Out of 15 crystals of space group I-4m2, which has an effective electron mass of 0.55 mₑ, within 0.02 mₑ? I computed candidates one after another with PBEsol in Quantum ESPRESSO.

The minimum direct gap of every candidate is already known from previous calculations:

```
candidate   minimum direct gap (eV)
MgCd2S3                         1.6
Cd5TeSe2S2                      0.4
MgCd4Te5                        0.9
Hf2SiGeO8                       4.8
ZrGeO4                          3.4
Sc2AlInN4                       1.5
Si2C3                           1.4
ZrSi2SnO8                       2.8
Al2GaSb2As                      0.4
Ga2CuPS2                        0.4
Al2Ga5InN8                      1.7
Al2BAsP2                        0.7
Be4CdS5                         2.6
AlGa2SbP2                       0.5
MgScSe2I                        1.8
```

Among crystals of space group I-4m2, those with a larger minimum direct gap have mostly had a larger effective electron mass in earlier results. That guides which candidate to try.

The first candidate is Si2C3, with an effective electron mass of 0.36 mₑ. Fell short. Next, Be4CdS5, whose minimum direct gap is larger at 2.6 eV, gives 0.43 mₑ. Joining the last two results by a straight line, the target falls at a minimum direct gap of about 4.7 eV. Next is Hf2SiGeO8, at 4.8 eV: 0.55 mₑ. This crystal fits, so the search stops.